The goal is a crystal with a volume per atom of 11.67 Å³, within 0.20 Å³, from a pool of 10 crystals that contain oxygen. Calculations with r2SCAN+rVV10, run in the unnamed plane-wave code, check the candidates one by one.

The following table lists the known mean atomic mass of each candidate.

```json
[
  {"candidate": "TaSn2BiO6", "structure": "Pmm2", "mean atomic mass (u)": 72},
  {"candidate": "MgZnO2", "structure": "R3m", "mean atomic mass (u)": 30},
  {"candidate": "Sr3TaNb2O9", "structure": "P-3m1", "mean atomic mass (u)": 52},
  {"candidate": "MgCd3Cu2O6", "structure": "P31m", "mean atomic mass (u)": 49},
  {"candidate": "GeSn3O4", "structure": "I4mm", "mean atomic mass (u)": 62},
  {"candidate": "La4TeSO4", "structure": "Cmmm", "mean atomic mass (u)": 78},
  {"candidate": "MnSnO3", "structure": "R-3", "mean atomic mass (u)": 44},
  {"candidate": "In2CdGeO6", "structure": "P-6m2", "mean atomic mass (u)": 51},
  {"candidate": "ZnPb3O4", "structure": "P4/mmm", "mean atomic mass (u)": 94},
  {"candidate": "HfSnPb2O6", "structure": "P4/mmm", "mean atomic mass (u)": 81}
]
```

A pattern from earlier results for crystals that contain oxygen helps here: those whose mean atomic mass is higher mostly have a volume per atom that is larger.

The first candidate is MgCd3Cu2O6, with a volume per atom of 13.67 Å³.

That is too high, so the next candidate should have a lower mean atomic mass: MgZnO2, at 30 u. It gives 11.74 Å³.

That matches the target of 11.67 Å³ within the tolerance, so the search ends with this crystal.